# Finding the share of N replaced by O that gives TaWN2 (Pmm2) a set lattice parameter b

We want the share of N replaced by O at which the lattice parameter b of TaWN2 (Pmm2) reaches 2.879 Å, within 0.001 Å. PBEsol calculations in VASP 6.6.1 answer this. Only a fixed set of settings is available: 0, 6.25, 12.5 and 25 %.

We begin with 25 %. This gives 2.867 Å. With the first run placed at the extreme end of the range and its result too low, the search could only move in one direction. 6.25 % was therefore tried next, giving 2.886 Å. We draw a straight line through the last two results. It hits the target near 13.2 %. We run at 12.5 %, the closest setting, and get 2.880 Å. This lies within the tolerance of the target, so the search ends.